# Finding the pressure that gives Lu3YNi4Sb4 (P-43m) the change in volume per atom I want

To find the pressure at which Lu3YNi4Sb4 (P-43m) has a change in volume per atom of -6.996 % (within 0.300 %), I ran a series of r2SCAN calculations with the unnamed code. We can run the calculation at 3, 6, 9 and 12 GPa and at no other setting.

A first calculation at 12 GPa comes out at -8.983 %.

The first run used the setting at the very end of the range, and its result was too low, so the search continued with the settings on the only side left, beginning with 9 GPa. It gave -7.117 %.

That falls within the tolerance, so no further runs are needed.